# Tuning the strain normal to the plane of LiNbO3 (R-3) by changing the biaxial strain in the (0001) plane

Using PET-OMat-S in UPET, we will search for the biaxial strain in the (0001) plane at which the strain normal to the plane of LiNbO3 (R-3) comes to 0.696 %, allowing a deviation of 0.080 %. For this question, the allowed settings are -2.4, -1.2, +1.2 and +2.4 %. A run at any other setting is not possible.

As a first run, we take -1.2 %. This gives 0.529 %. So far the value is too low. Since a crystal that is stretched in a plane usually gets thinner across it, the next setting should lie on the side this points to, so we try -2.4 %. It gives 0.909 %. Here no available setting hits the target. Between -2.4 % and -1.2 %, two neighbours, the results fall on either side of 0.696 %, and both miss the tolerance. The nearest result comes from -1.2 %: 0.529 %. A straight-line estimate puts the target at about -1.7 %.